Which of 9 films with (100) faces that contain sulfur has an electron affinity of 5.041 eV, within 0.070 eV? To answer this, the electron affinity was calculated for one candidate at a time with PBEsol in SIESTA. Before these calculations, the structures had been relaxed with r2SCAN. From earlier calculations, the band gap is already known for every candidate. These values are collected below.

```
candidate        crystal structure    film  band gap (eV)
Cd5TeSe2S2(100)              I-4m2   8.6 Å          1.294
Pb2SeS(100)                 P4/nmm   6.4 Å          0.729
BaZrS3(100)                   Pnma  10.6 Å          0.874
Li2GePbS4(100)               I-42m   9.7 Å          1.873
CuSbS2(100)                   Pnma  15.0 Å          0.223
CdBiS2Br(100)                 C2/m  13.3 Å          0.824
Lu4S5O(100)                     C2  19.6 Å          2.305
Cu2GeS3(100)                  Imm2   5.6 Å          0.156
CaSO4(100)                    Cmcm   7.0 Å          5.970
```

The choice of candidates was guided by earlier results for films with (100) faces that contain sulfur, in which those with a larger band gap mostly show a smaller electron affinity. For CuSbS2(100), the first candidate, the result is 4.823 eV. Since the value falls short, a candidate with a smaller band gap comes next. That is Cu2GeS3(100) (0.156 eV), which gives 5.048 eV. Because this result lies within the tolerance, this crystal is the one sought, identified after two runs.